Calculations with PBEsol in the unnamed plane-wave code are used to find which of 10 crystals that contain zinc has a minimum optical phonon frequency of 138.9 cm⁻¹ to within 4.0 cm⁻¹, treating one candidate at a time. The table below lists the bulk modulus of each candidate, as obtained in earlier calculations.

```
candidate,bulk modulus (GPa)
ZnSnO3 (R-3),162.3
ZnIn2 (fluorite),49.7
CsZnF3 (cubic perovskite),76.5
Zn5CdSe2S4 (P3m1),69.9
Zn3Te2Se (P3m1),54.0
Mg3Zn2CdSe6 (P31m),53.2
ZnSnO3 (R3c),183.2
Zn2Si (antifluorite),83.0
ScZnAu (Cmcm),112.2
ZnFeCo2 (Heusler),206.3
```

Earlier results show a trend for crystals that contain zinc: those with a higher bulk modulus mostly have a higher minimum optical phonon frequency. Candidates are chosen with this in mind.

1. For ZnIn2, the first candidate, the result is 102.8 cm⁻¹.
2. Since the value falls short of the target, the next candidate should have a higher bulk modulus. The calculation for Zn2Si, whose bulk modulus is 83.0 GPa, gives 136.3 cm⁻¹.

This satisfies the tolerance, so the crystal is the one sought. The search required two runs in total.